**Search over pressure for a target volume per atom of CeRu4P12 (Im-3)**

Calculations with r2SCAN in the unnamed plane-wave code were used to find at which pressure the volume per atom of CeRu4P12 (Im-3) came to 15.395 Å³, within 0.030 Å³. Runs were possible only at 0, 2, 4, 6 and 8 GPa.

At 2 GPa, the first result was 15.232 Å³. At this point the result was too low. It is known that pressure lowers the volume per atom, so the search moved to 0 GPa. This gave 15.405 Å³. This met the target within the tolerance. In all, two runs were made. Exactly 15.395 Å³ would have been reached at about 0.12 GPa, interpolating between the runs.